## Matching a set ionisation energy within films with (11-20) faces that contain silicon

To find which of 15 films with (11-20) faces that contain silicon reaches an ionisation energy of 3.9 eV within 0.1 eV, the ionisation energy is calculated for one candidate after another with PBEsol in VASP. The table lists the band gap of every candidate, taken from earlier calculations.

| candidate | crystal structure | film | band gap (eV) |
|---|---|---|---|
| Si3PbC4(11-20) | P3m1 | 6.5 Å | 0.41 |
| SiGe3(11-20) | P3m1 | 9.9 Å, H-capped | 1.07 |
| Cd2Si2AsP3(11-20) | – | 8 Å, As at the surface | 0.48 |
| Si7C(11-20) | R3m | 3.7 Å | 0.66 |
| SrAl2Si2(11-20) | P-3m1 | 4.2 Å | 0.66 |
| MgSiO3(11-20) | R3c | 7.3 Å | 3.66 |
| CaAl2Si2(11-20) | P-3m1 | 8.3 Å | 0.34 |
| SiC(11-20) | wurtzite | 4.6 Å, H-capped | 3.49 |
| Si3Ge2C(11-20) | P3m1 | 3.6 Å | 0.53 |
| Al2CuSiN4(11-20) | P-6m2 | 6.3 Å | 0.43 |
| SiGeSn2(11-20) | R3m | 4.2 Å, H-capped | 1.64 |
| Si4C(11-20) | R3m | 3.5 Å | 0.54 |
| TiSiGeC(11-20) | P3m1 | 3.6 Å | 0.23 |
| GaSiO3(11-20) | P-31m | 9.4 Å | 3.27 |
| SiSn(11-20) | P3m1 | 4.2 Å, H-capped | 1.89 |

Among films with (11-20) faces that contain silicon, a larger band gap mostly goes with a higher ionisation energy, according to earlier results. The search uses this.

1. The search starts with Si3PbC4(11-20), which gives 4.5 eV.
2. Since the value is above the target, a candidate with a smaller band gap follows: TiSiGeC(11-20), at 0.23 eV. Result: 3.5 eV.
3. The result falls short of the target. Next is a crystal with a larger band gap, CaAl2Si2(11-20) (0.34 eV), which gives 3.9 eV.

This is the crystal that was looked for, after three runs.